Question: at which biaxial strain in the (001) plane does the density of Ga7InAs7P (Cm) reach 5.05 g/cm³, within 0.01 g/cm³? The answer is obtained from MACE-MPA-0+D3(BJ) calculations in MACE. Calculations are available only at 0, +1, +2 and +3 %.

The first run, at 0 %, gives 5.16 g/cm³.

It is known that stretching a crystal usually lowers its density. As the value so far is too high, the search continued with +2 %. The result was 5.04 g/cm³.

This satisfies the tolerance for the target value 5.05 g/cm³, and the search ends after two runs.

An interpolated estimate of the setting for exactly 5.05 g/cm³ is +1.83 %.